## Searching crystals of space group Fm-3m for a chosen minimum direct gap

Our task is to find a crystal. It should have a minimum direct gap of 6.8 eV, within 0.1 eV. The candidates are 12 crystals of space group Fm-3m, and we calculate them one by one with rev-vdW-DF2 in CP2K.

Earlier calculations give the mean nearest-neighbour distance of each candidate. The table below lists these values.

| candidate | mean nearest-neighbour distance (Å) |
|---|---|
| NaBiF6 | 2.09 |
| Cs2YCuCl6 | 2.79 |
| NaAsF6 | 1.84 |
| Ba2ScNbO6 | 2.21 |
| Li3Sb | 2.84 |
| LuYAl2O6 | 1.99 |
| NaPF6 | 1.72 |
| NaSbF6 | 1.99 |
| Rb2PdF6 | 2.19 |
| K2PtCl6 | 2.59 |
| Ba2NbInO6 | 2.22 |
| Sr2TaInO6 | 2.17 |

For crystals of space group Fm-3m, a larger mean nearest-neighbour distance mostly goes with a smaller minimum direct gap. Earlier results show this. It helps us pick the next candidate.

The search starts at K2PtCl6. There the minimum direct gap is 1.5 eV. This result is too low. So we pick a crystal with a smaller mean nearest-neighbour distance. We choose NaAsF6, whose mean nearest-neighbour distance is 1.84 Å. It gives 4.5 eV. The target is higher than this. We move to a crystal with a smaller mean nearest-neighbour distance. That is NaPF6, at 1.72 Å. The result is 6.8 eV. With 6.8 eV, NaPF6 is within the tolerance. So NaPF6 is our result. The search needed three runs.